This search aims to find the thickness of a hydrogen-capped film with (111) faces at which Si (diamond) attains an ionisation energy of 5.163 eV, to within 0.010 eV, using HSE06 calculations in VASP 6.6.1. The calculations start from structures that had already been relaxed with PBEsol. Because the runs could be performed only at 6.3, 9.4, 12.6 and 15.7 Å, the search for the wanted value is restricted to these settings.

At 6.3 Å, the initial run gives 5.340 eV. With the first run at a limit of the range and its value too high, the search could move in one direction only. It turned next to 9.4 Å, and the result was 5.229 eV.

The previous step moved toward the target without reaching it, so we continue to 15.7 Å, which yields 5.130 eV. The target lies between the results at 9.4 Å and 15.7 Å, so the next run is at 12.6 Å, between the two. It gives 5.168 eV. The value is therefore acceptable, and the search concludes after four runs in total.